The task is to find the biaxial strain in the (0001) plane that brings the volume per atom of ZrMoP (P-62m) to 15.319 Å³, within 0.030 Å³. Calculations with PBEsol in VASP answer it. We restrict the search to -1.6, -0.8, 0, +0.8 and +1.6 %, since the setup allows runs at these settings only.

Our first run uses 0 % and returns 15.607 Å³. The current value is too high, and stretching a crystal usually gives it more volume. The next run therefore uses −0.8 % and returns 15.456 Å³.

The last two runs define a straight line that meets the target at roughly −1.53 %. We take −1.6 %, the nearest available setting, and obtain 15.312 Å³. This is within the tolerance, so the search ends.